### The density of MgZn3O4 (Cc) as a function of biaxial strain in the (001) plane

Using r2SCAN in VASP 6.6.1, we search for the biaxial strain in the (001) plane that gives MgZn3O4 (Cc) a density of 5.054 g/cm³, within 0.009 g/cm³. The settings available for the runs were -3, -2, -1 and 0 %, and no others.

Starting with −3 %, we get 5.121 g/cm³. The value so far is too high. Since stretching a crystal usually lowers its density, the next setting should lie on the side that corrects this, so we try −1 %, which gives 5.027 g/cm³. Drawing a straight line through the last two results, we expect the target at about −1.6 %. The nearest setting we can use is −2 %. It gives 5.074 g/cm³. Neither −2 % nor −1 % brings the result within the tolerance, although the target of 5.054 g/cm³ lies between the two, and no setting sits between them. The best we can do is −2 %, which gives 5.074 g/cm³. Drawing a straight line between the two results, the target would be reached at about −1.6 %.